### The pressure at which Al (fcc) attains a specified density

This brief records a search for the pressure that brings the density of Al (fcc) to 3.04 g/cm³, to within 0.02 g/cm³, using r2SCAN as implemented in the unnamed code. Calculations are available only at the following settings: 0, 3, 6, 9 and 12 GPa.

A first calculation is made at 3 GPa, with the result 2.89 g/cm³. At this stage the result is too low. It is known that pressure raises the density. The search therefore moves to 6 GPa, where the value is 2.97 g/cm³. From the last two runs, a linear estimate puts the target at approximately 8.6 GPa. The nearest setting that can be used is 9 GPa, which gives 3.05 g/cm³. This meets the target within the tolerance. The search concludes after three runs.